We want the pressure at which CaMoO3 (cubic perovskite) has a maximum zone-centre phonon frequency without LO shift of 795 cm⁻¹, within 4 cm⁻¹. To find it, runs are made with PBEsol in SIESTA. Calculations can be run only at the following settings: 0, 3, 6 and 12 GPa.

At 3 GPa, the starting point, the result is 735 cm⁻¹. This is below the target. With only one result, the direction is not yet known, so a second run at 6 GPa is needed. It yields 756 cm⁻¹. From the last two runs, a linear estimate places the target near 11.6 GPa. The run at 12 GPa, the nearest available, yields 797 cm⁻¹. Since this is close enough to 795 cm⁻¹, the search ends at this point.